**Step by step: screening crystals that contain gallium for their Fermi velocity**

We want to find, among 12 crystals that contain gallium, a crystal with a Fermi velocity of 7.324 ×10⁵ m/s, allowing 0.200 ×10⁵ m/s either way. The Fermi velocity is calculated for one candidate after another with r2SCAN+D3(BJ) in VASP 6.6.1.

Before we start, it helps to look at the volume per atom of each candidate, which is known from earlier calculations.

\begin{tabular}{lr}
\hline
candidate & volume per atom (Å³) \\
\hline
GaTe (zinc blende) & 34.4 \\
GaSe (rock salt) & 20.0 \\
GaTe (NiAs type) & 25.0 \\
GaAuIN (R3m) & 21.1 \\
LiGaAg2 (Heusler) & 15.2 \\
GaAgTeSe (R3m) & 25.3 \\
GaAuTeSe (R3m) & 25.3 \\
GaS (NiAs type) & 17.6 \\
GaSe (zinc blende) & 28.0 \\
GaSe (NiAs type) & 20.4 \\
GaSe (P6\_3/mmc) & 24.5 \\
GaInSe2 (P4/mmm) & 22.6 \\
\hline
\end{tabular}

Among crystals that contain gallium, earlier results show that the Fermi velocity is mostly lower when the volume per atom is larger. This guides our choice of candidate. First up is GaSe (NiAs type), for which we obtain 8.721 ×10⁵ m/s. The result is above the target. Following the rule of thumb, we move to a larger volume per atom and choose GaInSe2 (22.6 Å³), which gives 8.389 ×10⁵ m/s. From a linear estimate through the last two points, the target lay near a volume per atom of 29.7 Å³. The nearest candidate left was GaSe (zinc blende), with 28.0 Å³. Its result was 4.148 ×10⁵ m/s. If the volume per atom and the result were linked by a straight line, the target would sit at about 24.0 Å³. We choose GaSe (P6_3/mmc), whose volume per atom of 24.5 Å³ is closest, and get 7.320 ×10⁵ m/s. This is within the tolerance of the target, so this crystal is the one we were looking for.